Matching a desired volume per atom within crystals of two elements

Which of 11 crystals of two elements has a volume per atom of 11.655 Å³, within 0.500 Å³? To answer this, the volume per atom is calculated candidate by candidate at the AM05+SOC level using VASP. The table below lists the previously known mean atomic mass of each candidate.

```
candidate           mean atomic mass (u)
ZrO2 (fluorite)                     41.1
RuSi (CsCl type)                    64.6
TaAs (rock salt)                   127.9
TeO3 (R-3c)                         43.9
Ta3Nb (Fm-3m)                      158.9
NaIn (Fd-3m)                        68.9
CdTe (zinc blende)                 120.0
AlNi (CsCl type)                    42.8
Ta3Mo (Fm-3m)                      159.7
Ta3Ru (Fm-3m)                      161.0
SnO2 (rutile)                       50.2
```

The choice of candidates is guided by the observation, from earlier results for crystals of two elements, that a higher mean atomic mass tends to coincide with a larger volume per atom.

The search starts with NaIn, yielding 24.751 Å³. With the value too high, a lower mean atomic mass is sought, and ZrO2 (41.1 u) is selected. It returns 10.842 Å³. From a linear estimate through the last two points, the target should lie at a mean atomic mass of approximately 42.7 u. We therefore calculate AlNi (42.8 u), the nearest remaining candidate, obtaining 11.727 Å³. After three runs, AlNi is found to give 11.727 Å³, within tolerance of the target.